# Dependence of the density of RuSi (P2_13) on pressure

For RuSi (P2_13), the pressure that gives a density of 8.25 g/cm³ within 0.01 g/cm³ is determined with PBE, using VASP 6.6.1. Only the settings 0, 1.5, 3, 4.5 and 6 GPa are available for runs.

A first run is made at 6 GPa and gives 8.30 g/cm³. The value obtained so far is too high. Since pressure raises the density, 3 GPa was run next, and 8.19 g/cm³ was obtained. A straight-line estimate through the last two points gives about 4.6 GPa. The nearest available setting is 4.5 GPa, and it yields 8.25 g/cm³. The result is close enough to 8.25 g/cm³, so the search is ended. In total, three runs were made.